The aim is to find the share of P replaced by As at which Y3ZnTlP4 (P-43m) has a volume per atom of 31.428 Å³, to within 0.100 Å³. Calculations use PBE in GPAW. The available settings are 0, 25, 50, 75 and 100 %. No other settings can be run.

At 25 %, the first run gives 30.768 Å³. The value is below the target. To find the direction, we run at 75 % and get 31.992 Å³. A linear estimate from the last two runs puts the target near 52 %. We run at 50 %, the closest setting, and get 31.364 Å³. This lies within the tolerance. The search stops here, after three runs.